## A crystal with a chosen formation energy among crystals that contain niobium

The task in this entry is to find, among 11 crystals that contain niobium, one whose formation energy is −1.00 eV/atom within 0.09 eV/atom. Each candidate is calculated separately with r2SCAN+rVV10 in VASP. Earlier calculations give the following values of mean nearest-neighbour distance for the candidates.

\begin{tabular}{lrr}
\hline
candidate & structure & mean nearest-neighbour distance (Å) \\
\hline
NbN & rock salt & 2.202 \\
TaNbTe3S & P3m1 & 2.693 \\
NbW2MoSe8 & P-6m2 & 2.550 \\
NbWSe4 & Cm & 2.546 \\
Nb2Al3Ir & P6\_3/mmc & 2.616 \\
Na2TaNbO6 & R3 & 2.009 \\
Nb2Al3Pt & P6\_3/mmc & 2.626 \\
Nb2PdS6 & C2/m & 2.406 \\
ScNbPb2O6 & Pmm2 & 2.041 \\
Nb2Al3Ni & P6\_3/mmc & 2.572 \\
LaNbSi2O8 & I-4m2 & 1.738 \\
\hline
\end{tabular}

In earlier results for crystals that contain niobium, crystals with a larger mean nearest-neighbour distance mostly had a higher formation energy. I rely on this when picking the next candidate.

A first calculation, for NbWSe4, gives a formation energy of −0.79 eV/atom. The value exceeds the target. Next comes Nb2PdS6, with a smaller mean nearest-neighbour distance of 2.406 Å, and it gives −1.00 eV/atom. This crystal meets the target of −1.00 eV/atom, so the search ends here.